The aim is to find the strain along [010] under uniaxial stress that brings the mean nearest-neighbour distance of Ti2TaVSi6Ge2 (C2) to 2.5456 Å within 0.0004 Å, using PET-OMat-S calculations performed in UPET 0.3.1. The available runs are restricted to the settings -3, -2, -1 and 0 %.

A first calculation at 0 % gives 2.5429 Å.

Because the initial run was made at the extreme setting and its value was too low, the search could continue in one direction only. At -2 % the value is 2.5483 Å.

A straight line through the last two runs reaches the target at about -1.0 %. The nearest available setting is -1 %, which gives 2.5456 Å.

With this result the target of 2.5456 Å is met within the tolerance, and the search ends.